The question for RuMo (WC type) is at which pressure its lattice parameter c reaches 4.4154 Å, within 0.0020 Å. We answer it with rev-vdW-DF2 calculations in CP2K. The available settings are 0, 2.5, 5 and 7.5 GPa, and any answer must come from this list.

The first run, at 0 GPa, gives 4.4389 Å. Our current value was too high. Physics helps here: pressure usually shortens the lattice parameters. That fixes the side of the next setting, 5 GPa, and the run there gave 4.4146 Å. The value is within the tolerance, and we stopped the search at this point, after two runs in total.